# Selection of a candidate from crystals of space group C2/m on the basis of Debye temperature

Which of 11 crystals of space group C2/m has a Debye temperature of 423.70 K within 10.00 K? To answer this, candidates were calculated one after another using LDA as implemented in CP2K. The table below gives the mean nearest-neighbour distance of each candidate, taken from earlier calculations.

```
candidate    mean nearest-neighbour distance (Å)
Al3Cu                                     2.6225
SnPb2TeS2                                 2.8986
Sn7TeSe6                                  2.9500
Si                                        2.3173
Si3Sn                                     2.3826
Si3Ge                                     2.3406
Ca5SeS4                                   2.7958
GeSn2Se4                                  2.7220
GeSn2Te2Se2                               2.8241
ScInCu2O4                                 1.8904
Pb7TeSe6                                  3.0062
```

Previous results for crystals of space group C2/m show a general tendency for the Debye temperature to be lower when the mean nearest-neighbour distance is larger, and candidates were chosen with this in mind.

Starting with Si3Ge, the calculated Debye temperature is 538.07 K. This is too high, so a crystal with a larger mean nearest-neighbour distance was chosen next: Al3Cu, with a mean nearest-neighbour distance of 2.6225 Å. It gives 429.74 K. This crystal meets the requirement, and no further candidates were examined.